### Which share of Al replaced by Ga brings the lattice parameter c of Al2Ru (Fddd) to a set value?

Which share of Al replaced by Ga gives Al2Ru (Fddd) a lattice parameter c of 8.7143 Å, to within 0.0050 Å? Runs with PBEsol in GPAW 26.7.0 settle the question. You can run the calculation only at 0, 25, 50, 75 and 100 %.

The search begins at 100 %, which gives 8.6861 Å. The first value is too low, and the setting behind it already lies at the edge of the range. The remaining candidates all lie on one side, and 50 % comes next. It yields 8.7451 Å. The last two runs, joined by a straight line, suggest about 76 %. The closest available choice is 75 %, and it yields 8.7178 Å. This lies within the tolerance, so the search stops.